Among 8 crystals that contain zinc, I looked for one with a band gap of 1.133 eV within 0.060 eV, calculating the band gap with PBEsol in SIESTA 5.4.2 for one candidate at a time. The candidates and their known mean atomic masses are shown in the table below.

```
candidate,mean atomic mass (u)
Na2Zn2O3 (P2_1/c),32.11
Zn3CdSe4 (Cm),78.05
ZnIn2S4 (spinel),60.47
ZnSiBi2 (P3m1),127.86
Zn3WN4 (Pmn2_1),54.50
ZnPb3S4 (Pm-3m),101.90
ZnCuS2 (P3m1),48.26
Zn2NiPt (Pmmm),96.13
```

Among crystals that contain zinc, a higher mean atomic mass has in earlier calculations mostly gone together with a smaller band gap, and I relied on this to choose the next candidate.

The first candidate was Zn3WN4, for which I obtained a band gap of 2.692 eV. That is too high. Moving to a higher mean atomic mass, I calculated Zn2NiPt, whose mean atomic mass is 96.13 u, and found 0.000 eV. Drawing a straight line through the two most recent points, I expect the target at a mean atomic mass of roughly 78.61 u. I therefore calculated Zn3CdSe4, whose mean atomic mass of 78.05 u is the closest left, and obtained 1.153 eV. This crystal is therefore the one I was looking for.